## Tuning the lattice parameter a of Ir (fcc) by share of Ir replaced by Ag

Calculations with LDA in SIESTA were used to locate the share of Ir replaced by Ag at which the lattice parameter a of Ir (fcc) came to 3.8391 Å, within 0.0100 Å. Only the settings 0, 25, 75 and 100 % were available for the calculations.

The search began at 75 %, which gave 3.9536 Å. The first value was too high. To find the direction of change, a run at 100 % was added, yielding 4.0083 Å.

A linear estimate based on the last two runs gave about 23 %, and the next calculation was made at the nearest setting, 25 %. It gave 3.8570 Å. The last step went in the right direction but not far enough, so the next run was made further on, at 0 %. It gave 3.8067 Å. Although the target of 3.8391 Å lay between the results for the neighbouring settings 0 % and 25 %, neither was within the tolerance, and the search therefore found no suitable setting. The best result was 3.8570 Å, for 25 %. Interpolating linearly between the two gave an estimate of about 16 %.

All runs described above are listed below in the order in which they were carried out.

\begin{tabular}{lr}
\hline
share replaced (\%) & a (Å) \\
\hline
75 & 3.9536 \\
100 & 4.0083 \\
25 & 3.8570 \\
0 & 3.8067 \\
\hline
\end{tabular}